## Finding the biaxial strain in the (0001) plane that gives MnInO3 (P6_3/mmc) a chosen maximum atomic spin moment

For MnInO3 (P6_3/mmc), which biaxial strain in the (0001) plane gives a maximum atomic spin moment of 3.679 μB, within 0.009 μB? We answer this with calculations in CP2K, using LDA. Before these calculations, the structures were relaxed with PBEsol. Calculations can be run only at the following settings: -2.4, -1.6, -0.8 and 0 %.

The search starts at 0 %. The result there is 3.752 μB.

With the first setting already at the limit of the range and its result too high, every remaining candidate lies on one side. Next in line is -0.8 %, with a result of 3.679 μB.

That is close enough to the target to count, and the search ends here.